### Which pressure gives Ga2InBN4 (Cm) the effective hole mass I want

I wanted the pressure at which Ga2InBN4 (Cm) has an effective hole mass of 0.538 mₑ, to within 0.006 mₑ. To find it, I ran PBE+D3(BJ) in VASP 6.6.1. I have 0, 5, 10 and 20 GPa to choose from when setting up runs, and nothing in between.

At 0 GPa the result is 0.417 mₑ. The next run uses 10 GPa and gives 0.493 mₑ. I chose it because the first run, made at the extreme setting, gave a result that was too low, so only settings on one side were left. By a straight line through the two latest results the target lies at about 15.9 GPa. At 20 GPa, the closest available, I get 0.538 mₑ. The target of 0.538 mₑ is met within the tolerance, and the search stops.